## Picking out one of the crystals of two elements by its density

We are looking for a crystal among 12 crystals of two elements whose density is 9.4 g/cm³ to within 0.3 g/cm³. The density is calculated for one candidate after another, using optB88-vdW in VASP 6.6.1.

The mean atomic mass is already known for every candidate and is listed in the table below.

```
candidate             mean atomic mass (u)
NbRh (P4/mmm)                           98
AlCl (rock salt)                        31
MoTe2 (P6_3/mmc)                       117
GaAs (zinc blende)                      72
NbIr (P4/mmm)                          143
AlN (wurtzite)                          20
ScS (rock salt)                         39
BeTe (zinc blende)                      68
In2Au (antifluorite)                   142
BAs (zinc blende)                       43
BAs (CsCl type)                         43
Cu2O (Pn-3m)                            48
```

Earlier results for crystals of two elements show that those with a higher mean atomic mass mostly have a higher density. We used this to guide our choice of candidates.

The first candidate is MoTe2, and its density comes out as 7.4 g/cm³.

Since we are below the target, we look for a higher mean atomic mass. For In2Au it is 142 u, and the result is 9.4 g/cm³.

This crystal is therefore the one we set out to find, with 9.4 g/cm³ as the target, and no further candidates needed checking.